Search over thickness of a film with (11-20) faces for a target mean nearest-neighbour distance of ZnCdSe2 (R3m)

The question addressed was at what thickness of a film with (11-20) faces the mean nearest-neighbour distance of ZnCdSe2 (R3m) would be 2.4844 Å, with a tolerance of 0.0020 Å. It was answered by a series of PET-OMat-S+D3(BJ) calculations in UPET. Only the settings 4.2, 8.4, 12.6 and 16.8 Å were accessible to the calculations.

Starting at 8.4 Å, the calculation gave a value of 2.4768 Å. This was lower than the target. A single result did not show in which direction to move, so the calculation was repeated at 4.2 Å, which gave 2.4511 Å. As the last step led away from the target, the next calculation was carried out at 12.6 Å, yielding 2.4847 Å. This value satisfied the tolerance set for the target, and the search finished after three runs in total.

Every run mentioned above appears in the following table, arranged in the order of execution.

```
thickness (Å)  mean nearest-neighbour distance (Å)
8.4                                         2.4768
4.2                                         2.4511
12.6                                        2.4847
```